## Screening single layers that contain chlorine by ionisation energy

There are 9 candidates, all single layers that contain chlorine. The goal is an ionisation energy of 8.469 eV, with a tolerance of 0.100 eV. Calculations use HSE06@PBE in GPAW, one crystal at a time. These calculations start from structures relaxed with r2SCAN. The band gap of every candidate is known from earlier calculations. It is listed below.

```
candidate     band gap (eV)
Zn3SiPb2Cl18           2.76
ZrCl2                  1.15
BiClO                  3.74
Cd3SiPb2Cl18           2.71
ZnPbCl6                3.02
Hg3SiPb2Cl18           2.51
Zn3Si2PbCl18           2.70
NbS2Cl2                2.64
Mg3SiPb2Cl18           2.90
```

The choice is guided by earlier results for single layers that contain chlorine. There, a larger band gap usually means a higher ionisation energy.

Candidate one is ZnPbCl6. Result: 9.024 eV. The result is too high. Next is Zn3SiPb2Cl18, with a smaller band gap (2.76 eV). It gives 8.746 eV. The linear estimate calls for a band gap near 2.50 eV. The closest remaining candidate is Hg3SiPb2Cl18, with 2.51 eV. The result is 8.462 eV. This is the crystal sought. The search ends after three runs.